The goal is to find, among 14 crystals that contain silicon, one with a minimum direct gap of 0.5 eV ± 0.1 eV. Each candidate is calculated with PBE in VASP. Earlier calculations give the following values of mean nearest-neighbour distance for the candidates.

| candidate | mean nearest-neighbour distance (Å) |
|---|---|
| TiSi2CO8 (P3) | 1.54 |
| ZrSiC2 (R3m) | 1.98 |
| CaSc2Si2 (P4mm) | 2.70 |
| TiSiO4 (Cc) | 1.69 |
| Hf4SiGeSn2O16 (Pmmm) | 1.96 |
| CrSi2 (P6_222) | 2.47 |
| SiPbO4 (C222_1) | 1.79 |
| Si2GePbN4O2 (P1) | 1.74 |
| BaSiN2 (Cmce) | 2.02 |
| ZrHf2SiSe8 (Cm) | 2.52 |
| La2SiPbO6 (I4/m) | 2.00 |
| CaLi2Si2O6 (R-3) | 1.72 |
| Si2Ge3PbN8 (Pm) | 1.82 |
| Si3Ge (R-3m) | 2.38 |

For crystals that contain silicon, earlier results link a larger mean nearest-neighbour distance to a smaller minimum direct gap in most cases. This trend guides which candidate is tried next. The search begins with Si3Ge, whose minimum direct gap is 1.0 eV. That is too high, so a crystal with a larger mean nearest-neighbour distance comes next: ZrHf2SiSe8, with a mean nearest-neighbour distance of 2.52 Å. It gives 0.7 eV. A straight line through the last two results puts the target at a mean nearest-neighbour distance of about 2.61 Å. Of the remaining candidates, CaSc2Si2 comes nearest (2.70 Å) and gives 0.5 eV. This crystal matches the target of 0.5 eV, and the search ends after three runs.